For 11 sheets that contain boron, the band gap is computed one by one with PBE using GPAW 26.7.0, until a value of 0.927 eV within 0.050 eV is found. Earlier calculations have given the mean nearest-neighbour distance for every candidate. These values are collected below.

| candidate | mean nearest-neighbour distance (Å) |
|---|---|
| AlBN2 | 1.540 |
| AlBSb2 | 2.265 |
| AlBP2 | 1.973 |
| B4SeC2S | 1.723 |
| GeBTe | 2.169 |
| BP | 1.857 |
| B2CS | 1.708 |
| AlBAs2 | 2.070 |
| B2SeC | 1.746 |
| BSb | 2.149 |
| BAs | 1.958 |

Earlier results for sheets that contain boron show that a larger mean nearest-neighbour distance mostly goes with a smaller band gap. This is used to guide the choice of candidates.

The first candidate is BAs, and its band gap comes out as 0.760 eV.

Too low a value calls for a smaller mean nearest-neighbour distance, and BP, with 1.857 Å, is calculated next, yielding 0.899 eV.

The search is ended here, since this crystal is the one sought. It was found after two runs.